### Matching a required effective hole mass within crystals that contain germanium

The effective hole mass is to be calculated, candidate by candidate, for 13 crystals that contain germanium until one matches 1.295 mₑ within 0.070 mₑ. All runs use revPBE in SIESTA 5.4.2. Before the calculations, each crystal structure was relaxed with PBEsol.

The candidates and their band gap, as obtained in earlier calculations, are:

| candidate | structure | band gap (eV) |
|---|---|---|
| Si6GeC7 | R3m | 1.55 |
| HfSi4GeN8 | F-43m | 3.09 |
| Si5GeN8 | Pm | 4.10 |
| Y2SiGeO7 | Cm | 4.74 |
| Ti3GeO8 | Cm | 2.43 |
| ZrSi4GeN8 | F-43m | 2.97 |
| Si3Ge3N8 | R-3m | 2.71 |
| NaYGe2O6 | P4/mmm | 0.96 |
| ScInSiGeO7 | P1 | 3.47 |
| Si14GeSn | Amm2 | 0.46 |
| Ge3Sn3N8 | R-3m | 0.58 |
| ZnGeN2 | Pna2_1 | 1.99 |
| Si3Ge3N8 | Pm | 3.48 |

Earlier results for crystals that contain germanium show that a larger band gap mostly goes with a larger effective hole mass, which guides the choice of candidates.

1. The search begins with Si14GeSn. Its calculated effective hole mass is 0.206 mₑ.
2. Since the value lies below the target, we choose ZnGeN2, a crystal with a larger band gap (1.99 eV). It returns 0.484 mₑ.
3. This is too low, so a crystal with a larger band gap follows: Si3Ge3N8 (Pm), with 3.48 eV. It gives 1.259 mₑ.

The search concludes with this crystal, which matches the target.